Calculations with PBEsol in VASP were used to find the biaxial strain in the (0001) plane at which the minimum direct gap of ScInN2 (R-3m) came to 2.27 eV, to within 0.02 eV. Runs were available for -0.75, 0, +0.75 and +1.5 %, and only for these.

The run at −0.75 % came first and yielded 2.59 eV.

The first run used a setting at one end of the range and gave a value that was too high. The search therefore moved to the only side left and tried 0 %, which gave 2.52 eV.

Moving in the same direction, the next run was at +0.75 %, which gave 2.40 eV.

Taking a straight line through the previous two runs, the target lay at about +1.56 %. +1.5 % was the nearest setting available and gave 2.28 eV.

With 2.28 eV at +1.5 %, the target of 2.27 eV was met. In total, four runs were made.